Finding the biaxial strain in the (010) plane that gives CdAg7 (Cmmm) a target in-plane stress

The study seeks the biaxial strain in the (010) plane at which CdAg7 (Cmmm) has an in-plane stress of −1.187 GPa, within 0.200 GPa. We run LDA in SIESTA to find it. Runs are available at -2, -1, +1 and +2 % and at no other setting.

A first calculation at +2 % gives 1.530 GPa.

It is known that more stretching needs more tensile stress. As the present result is too high, the search continues with +1 % and finds 0.940 GPa.

Drawing a straight line through the last two results places the target near −2.6 %. We take −2 %, the nearest setting we can use, and obtain −2.714 GPa.

A straight line through the last two runs reaches the target at about −0.7 %. The nearest available setting, −1 %, gives −1.314 GPa.

With this the search reaches −1.187 GPa within the tolerance and stops.